# Which of the crystals that contain tin has the wanted effective electron mass

We seek, among 13 crystals that contain tin, a crystal with an effective electron mass of 0.278 mₑ. A deviation of 0.020 mₑ is accepted. Each candidate is calculated separately with LDA, using VASP 6.6.1. A prior relaxation with PBEsol provided the crystal structures.

The minimum direct gap of each candidate is known from earlier calculations. The values are listed below.

```
candidate   structure  minimum direct gap (eV)
Zr2HfSn3O9       Cmmm                      1.7
PtSnS4           Imma                      0.9
ZnSi2SnO7          C2                      3.2
Zr2HfSnO8        Amm2                      3.0
Sr4GeSnO8        C2/m                      2.8
Cd2GeSnO6          R3                      0.9
Sn3N4            P31c                      0.3
Zr2SnO6            C2                      3.7
BaSnP2O8         C2/m                      4.0
Ge3Sn3N8           Pm                      0.8
MgCdGeSnO6         R3                      1.7
HfSi2SnO8       I-4m2                      2.8
SnO2           P2_1/c                      0.5
```

For crystals that contain tin, earlier results indicate that the minimum direct gap and the effective electron mass tend to rise together. This informs which candidate to try.

We begin with Zr2SnO6. The result is 0.866 mₑ. The result lies above the target. We therefore turn to a crystal with a smaller minimum direct gap: Sn3N4, at 0.3 eV. Its value is 0.098 mₑ. Too low. We move to a larger minimum direct gap and select Zr2HfSn3O9, with 1.7 eV. There the value is 0.264 mₑ. This is the crystal we were looking for.